In this exercise we look for the pressure at which CaClF (P4/nmm) has a density of 3.484 g/cm³, within 0.020 g/cm³. The calculations are done with r2SCAN+rVV10 in VASP. The setting cannot be varied freely here, because results can be obtained at 0, 2.5, 5 and 10 GPa and at no other values.

A first calculation at 5 GPa yields 3.318 g/cm³. At this stage the value is too low. It is known that pressure raises the density, and so the setting 10 GPa should bring the value closer to the target. The run gives 3.491 g/cm³. Since this is close enough to the target of 3.484 g/cm³, no further runs are needed. Interpolation between the calculated points puts the setting for exactly 3.484 g/cm³ at roughly 9.80 GPa.